I searched for the share of Si replaced by Sn at which the band gap of TiSi3O8 (P3m1) is 4.1 eV, give or take 0.1 eV, using r2SCAN in VASP. These calculations start from structures that had already been relaxed with PBEsol. Only 0, 33.3, 66.7 and 100 % are available as settings for these runs.

Starting at 66.7 %, the calculation gave 3.7 eV.

Too low, but with only one run I couldn't tell which way to move. A second run at 100 % gave 3.1 eV.

Going by a straight line through the last two points, about 45 % should hit the target. The nearest setting, 33.3 %, gave 4.2 eV.

Since that falls inside the tolerance, no further runs were needed. In total it took three runs.